Our aim is to find the share of Ga replaced by Al at which MgGa4CdO8 (F-43m) has a formation energy of −3.136 eV/atom, within 0.040 eV/atom. To this end we carry out a series of LDA calculations in VASP. In answering this, we are restricted to the settings at which a run can be made, namely 0, 25, 50, 75 and 100 %.

Our first run is made at 75 % and returns −2.895 eV/atom. Since the result is too high and one point does not reveal the direction, we try 50 % next and obtain −2.679 eV/atom. Since the last step took us away from the target, we try 100 %, on the opposite side, where the calculation gives −3.114 eV/atom. This meets the target of −3.136 eV/atom within the tolerance, which brings the search to an end.